Identifying a crystal with a given volume per atom among crystals that contain cadmium

We sought to identify which of 13 crystals that contain cadmium has a volume per atom of 27.9 Å³, to within 0.7 Å³, by calculating the volume per atom of one candidate at a time with PBEsol in VASP. The candidates and their known mean atomic masses are listed in the table below.

| candidate | mean atomic mass (u) |
|---|---|
| MgCdGe (I-4m2) | 69.8 |
| Zn2Cd2TeSe2S (P2) | 84.1 |
| Zn7CdO8 (P3m1) | 43.6 |
| Cd4Hg4TeSe4S3 (R3m) | 112.0 |
| Cd2PCl (R3m) | 72.8 |
| ZnCdSiO4 (I2_12_12_1) | 38.6 |
| Mg2ZnCd5O8 (Pm) | 50.3 |
| LiLaCdSb2 (Pmmm) | 100.4 |
| Zn2CdO3 (P3m1) | 48.5 |
| CdSn2Pb3Te4Se2 (Cmmm) | 136.6 |
| Cd2SeS (I-42d) | 84.0 |
| Cd2SnTeS2 (Imm2) | 89.2 |
| Cd2TeSe (Ima2) | 107.8 |

The selection relied on a trend seen in earlier results for crystals that contain cadmium, in which a higher mean atomic mass usually accompanies a larger volume per atom.

For the first candidate, LiLaCdSb2, the calculation gave 25.2 Å³. With the result below the target, the search moved to Cd4Hg4TeSe4S3, whose mean atomic mass is higher at 112.0 u, and obtained 28.0 Å³. The search therefore converged on Cd4Hg4TeSe4S3, which gave 28.0 Å³, after two runs.